Calculations with PBEsol in VASP determine the pressure at which Sr2HfMnO6 (P4/mmm) has a change in volume per atom of -6.9 %, to within 0.3 %. Runs are available only at 5, 10, 15 and 20 GPa.

The first run, at 10 GPa, gives -5.0 %. Above target, direction not yet known. A second run at 20 GPa yields -8.8 %. A straight line through the last two runs reaches the target at about 15.0 GPa. The nearest available setting, 15 GPa, gives -7.0 %. The result lies within tolerance. Total: three runs.